Here I determine the share of Al replaced by In at which AlGaO3 (R-3) reaches a lattice parameter c of 14.04 Å, within 0.05 Å, by calculation with MACE-MPA-0 in MACE 0.3.16. Only the following settings can be computed: 0, 25, 50, 75 and 100 %.

I start at 50 %, which gives 13.64 Å. This is too low, and one run does not tell me which way to go, so I try 0 %. It gives 13.36 Å. The last step went the wrong way, so I try 75 % on the other side. It gives 14.01 Å. This satisfies the tolerance, so no further run is needed.